Our question: at what number of layers does the minimum direct gap of PbSe (Cmcm) reach 1.72 eV, within 0.02 eV? We answer it with HSE06@PBE calculations in GPAW. The structures used here were not relaxed with the same method. They had been relaxed with rev-vdW-DF2 first. Runs are possible at 1, 2, 3 and 4 layers, and at no other setting.

Run one, at 4 layers, gives 1.36 eV. The first run sat at the edge of the available settings. Its result was too low, so every remaining candidate lies on one side. We try 2 layers and get 1.57 eV.

The value improved but has not reached the target. We push on to 1 layer. This gives 1.71 eV. This is within the tolerance, and the search ends. In total we made three runs.